### Matching a wanted effective hole mass within crystals of space group Cm

We have 9 crystals of space group Cm and want one whose effective hole mass is 0.68 mₑ, give or take 0.01 mₑ. The effective hole mass is calculated with r2SCAN in VASP, one candidate at a time.

Earlier calculations already give the band gap of each candidate, listed below.

| candidate | band gap (eV) |
|---|---|
| Ga3AsP2 | 1.45 |
| Cd4Te2SeS | 0.90 |
| Al2InBP4 | 0.75 |
| YScInN3 | 1.42 |
| Si7SnC8 | 1.97 |
| Cd5HgTe6 | 0.83 |
| Al6SbAs4P | 1.56 |
| Ga6Sb4AsP | 0.42 |
| Ge3Sb2Te3S3 | 0.44 |

For crystals of space group Cm, past results suggest that a larger effective hole mass usually comes with a larger band gap. We pick candidates with that in mind. The search opens with YScInN3. Its effective hole mass is 0.48 mₑ. Since we fell short, the next candidate is Si7SnC8, whose band gap is larger at 1.97 eV. It comes out at 0.68 mₑ. So this is the crystal we were looking for, and the search ends after two runs.